At which biaxial strain in the (010) plane does the volume per atom of HfAlGaMoO8 (Cm) reach 12.5 Å³, within 0.1 Å³? This is determined here through PBEsol calculations in VASP 6.6.1. Only the settings -2.4, -1.2, 0, +1.2 and +2.4 % are accessible to the calculations.

A first calculation is made at 0 %, with the result 12.2 Å³. At this stage the result is too low. It is known that stretching a crystal usually gives it more volume. The search therefore moves to +2.4 %, where the value is 12.7 Å³.

A straight line through the last two runs reaches the target at about +1.4 %. The nearest available setting, +1.2 %, gives 12.4 Å³. This meets the target within the tolerance. The search concludes after three runs.